Problem: find the pressure at which the density of NaAuBr2 (R-3m) reaches 6.83 g/cm³ within 0.02 g/cm³. The density is calculated with PBEsol in VASP. Calculations are available only at the following settings: 0, 0.5, 1 and 2 GPa.

At 0 GPa the calculation yields 6.47 g/cm³. The current result is too low, and pressure raises the density. The search therefore moves to 1 GPa. Result: 6.66 g/cm³. From the last two runs a linear estimate gives about 1.89 GPa, so the next run is at 2 GPa, the nearest setting to it. It returns 6.82 g/cm³. The deviation from 6.83 g/cm³ is within the tolerance. The search is complete after three runs.